At which strain along [100] under uniaxial stress does the uniaxial stress of Sc2AlInN4 (Cmmm) reach −4.0 GPa, within 0.7 GPa? Calculations with MACE-MPA-0 in MACE answer this. The available settings are limited to -2, -1, +1 and +2 %.

Starting at +2 % gives a value of 6.6 GPa. So far the value was too high. The next setting, −1 %, lies on the side indicated by the fact that more stretching needs more tensile stress. Its result was −3.7 GPa. This meets the target of −4.0 GPa within the tolerance, and the search stops after two runs.